At what strain along [11-20] under uniaxial stress does the volume per atom of AlP (wurtzite) come to 21.099 Å³, within 0.020 Å³? The runs below, done with PBE in VASP 6.6.1, answer this. I should say that runs are possible at 0, +1, +2 and +3 % and at nothing in between.

The first run was at 0 %, with a result of 20.859 Å³. The value so far is too low. Since stretching a crystal usually gives it more volume, the next setting belongs on the side that corrects this, so I tried +1 %, which gives 20.963 Å³. Going by a straight line through the last two points, the target should be reached near +2.3 %. The nearest available setting, +2 %, gave 21.063 Å³. That step went the right way but not far enough, so the next run was at +3 %, further on. It gave 21.160 Å³. The closest result comes from +2 %, at 21.063 Å³, and it still lies outside the tolerance. The target of 21.099 Å³ sits between the results for +2 % and +3 %, two neighbouring settings, and a straight line between those results would reach it at about +2.4 %.